For GaN (wurtzite), the shear strain between [1-100] and [11-20] is varied until the mean nearest-neighbour distance equals 1.9349 Å within 0.0005 Å. Each run uses r2SCAN in the unnamed plane-wave code. Only the settings 0, +2.25, +4.5 and +6.75 % are accessible to the calculations.

Starting point: 0 %, with a result of 1.9456 Å.
Because the starting setting lies at the edge of the range and its result is too high, the remaining settings all lie on one side. Of these, +4.5 % is run next and yields 1.9380 Å.
A straight line through the last two runs reaches the target at about +6.3 %. The nearest available setting is +6.75 %, which gives 1.9348 Å.
The target is met at +6.75 %, with 1.9348 Å, after three runs.